**Progress on finding a wanted band gap among crystals that contain nitrogen**

We search 13 crystals that contain nitrogen for one with a band gap of 2.378 eV, within 0.100 eV, and calculate the band gap with DD-RSH-CAM in the unnamed plane-wave code for one candidate at a time. The crystal structures come from an earlier relaxation with r2SCAN. Each candidate comes with a known mean atomic mass, listed below.

```
candidate  structure  mean atomic mass (u)
ZnAlNO        Pmc2_1                  30.6
ZnCd2C3N6       C2/m                  34.2
AlN         wurtzite                  20.5
Al2Ga3N5        Imm2                  33.3
ZrZnN2          P3m1                  46.2
ZrCdN2          P3m1                  57.9
Hf2GeN4        I-42d                  69.4
GaN         wurtzite                  41.9
MgZrN2          P3m1                  35.9
GaAlN2        Pmc2_1                  31.2
GaAl3N4       P6_3mc                  25.8
AlCdNO        Pmc2_1                  42.3
CaAlNO        Pmc2_1                  24.3
```

The choice follows a trend from earlier results for crystals that contain nitrogen: where the mean atomic mass is higher, the band gap is mostly smaller.

The search begins with CaAlNO. Its band gap is 4.043 eV. The result is too high, so we move to a crystal with a higher mean atomic mass: AlCdNO, with 42.3 u. It gives 2.593 eV. By linear estimate from the last two results, the target lies near a mean atomic mass of 45.0 u. The closest remaining candidate, ZrZnN2 at 46.2 u, gives 3.456 eV. This time the rule of thumb fails: ZrZnN2 moves the result away from the target. We keep in mind that mean atomic mass is not all that counts and go on. We are above the target and move to a higher mean atomic mass: ZrCdN2, at 57.9 u, yields 2.409 eV. The result identifies this crystal as the one sought, which completes the search.